Finding the right thickness of a film with (100) faces for a target mean nearest-neighbour distance in PbO2 (rutile)

For PbO2 (rutile), I searched for the thickness of a film with (100) faces that sets its mean nearest-neighbour distance to 2.1840 Å, within 0.0010 Å, using PET-OMat-S in UPET 0.3.1. I could only run the calculations at 5, 7.5, 10 and 12.5 Å, so the answer has to come from those settings.

My first run, at 10 Å, gives 2.1787 Å. Since the value is too low and one run cannot show the direction, I added a run at 5 Å. It gives 2.1543 Å. That made things worse, so the next run is at 12.5 Å, on the opposite side. It gives 2.1837 Å. This is within the tolerance, so the search is over.

Here is the full record of those runs, in the order they were made.

| thickness (Å) | mean nearest-neighbour distance (Å) |
|---|---|
| 10 | 2.1787 |
| 5 | 2.1543 |
| 12.5 | 2.1837 |